This section determines the share of Si replaced by Ge that brings the band gap of Si3N4 (I-43d) to 3.8 eV within 0.2 eV. The calculations use r2SCAN+D3(BJ) in the unnamed code. All structures enter these calculations after a prior relaxation with PBEsol. The calculations cover only the settings 0, 16.7, 66.7, 83.3 and 100 %.

The first run, at 83.3 %, gives 2.7 eV.

The value falls short of the target, and one point alone gives no direction. We therefore run at 66.7 % and find 3.1 eV.

The last two runs, joined by a straight line, point to roughly 38 %. We choose 16.7 %, the nearest available setting, and find 4.2 eV.

Between the neighbouring settings 16.7 % and 66.7 % the result passes the target of 3.8 eV, but neither of them lands within the tolerance. The nearest result belongs to 16.7 % and equals 4.2 eV. A straight line through both results meets the target at roughly 35 %.